Here the aim is to find, among 8 crystals of space group P4/nmm, one with a density of 7.5 g/cm³, within 0.1 g/cm³. The calculations use PBE in the unnamed code and cover one candidate at a time. The mean atomic mass is already known for all candidates. It is given in the table below.

| candidate | mean atomic mass (u) |
|---|---|
| PrSbTe | 130 |
| BaClF | 64 |
| CoNiSi4 | 38 |
| LuClO | 75 |
| FeAuSeO | 87 |
| LiLaVO4 | 37 |
| HfTaN2 | 97 |
| ZrSO | 46 |

Earlier work on crystals of space group P4/nmm gives a rule. A higher mean atomic mass mostly means a higher density. The search follows this rule.

First, LiLaVO4 is calculated. The result is 5.1 g/cm³.

This lies below the target. A crystal with a higher mean atomic mass is tried next: LuClO, at 75 u. The result is 6.4 g/cm³.

On a straight line through the last two points, the target lies at a mean atomic mass of about 107 u. HfTaN2, with 97 u, is nearest among those left. Its result is 14.3 g/cm³.

By a linear estimate, the target needs a mean atomic mass of about 78 u. Among the remaining crystals, FeAuSeO is closest (87 u). It gives 8.5 g/cm³.

The search ended without a match. From the results so far and the search rule, the wanted crystal should have a mean atomic mass between 75 u and 87 u. None of the untried candidates lies in that range. The closest result was that of FeAuSeO, with 8.5 g/cm³.